The aim is to find which of 10 crystals of space group R-3 has a maximum zone-centre phonon frequency without LO shift of 745.6 cm⁻¹ to within 30.0 cm⁻¹. Candidates are taken one at a time and calculated with PBEsol in the unnamed plane-wave code.

Earlier calculations provide the volume per atom of every candidate, as summarized in the following table.

| candidate | volume per atom (Å³) |
|---|---|
| MgSiSe3 | 21.0 |
| TeSeO6 | 10.6 |
| TaNbH2O6 | 8.9 |
| Al2O3 | 9.0 |
| Y2ZnNiO6 | 10.6 |
| GaCuC2O6 | 9.3 |
| La2MnCdO6 | 12.7 |
| HfZnO3 | 11.4 |
| Pt2Bi3Sb | 24.6 |
| MnCoF6 | 12.1 |

In crystals of space group R-3, as earlier results show, the maximum zone-centre phonon frequency without LO shift mostly decreases as the volume per atom becomes larger. This served as our guide in the search.

First we calculate MgSiSe3 and obtain 392.4 cm⁻¹. Since the value is too low, the next choice is MnCoF6, with a smaller volume per atom of 12.1 Å³. Its result is 556.0 cm⁻¹. The result is below the target. We therefore pick GaCuC2O6, whose volume per atom is smaller at 9.3 Å³, and obtain 1384.5 cm⁻¹. The next candidate is chosen with a straight line through the last two results, which meets the target at a volume per atom of about 11.5 Å³. This is closest to HfZnO3 (11.4 Å³), which gives 655.2 cm⁻¹. To bring the value up, we take TeSeO6, which has a smaller volume per atom (10.6 Å³). This gives 735.1 cm⁻¹. This crystal therefore meets the requirement, which completes the search after five runs.